**Al4SbAs3 (R3m): finding the biaxial strain in the (0001) plane that gives the wanted density**

To find the biaxial strain in the (0001) plane at which the density of Al4SbAs3 (R3m) comes to 3.976 g/cm³ (within 0.010 g/cm³), I ran PBE+D3(BJ) calculations in CP2K 2026.2. Settings other than -2, -1, 0, +1 and +2 % could not be run, so only those values are covered.

Starting at 0 %, the result is 3.863 g/cm³. Here the physics helps: stretching a crystal usually lowers its density. With the current value too low, the search moves to -1 %, giving 3.921 g/cm³. The last two results, joined by a straight line, hit the target at roughly -1.9 %. So next is -2 %, giving 3.981 g/cm³. With that, the target is met within tolerance and no further runs are needed.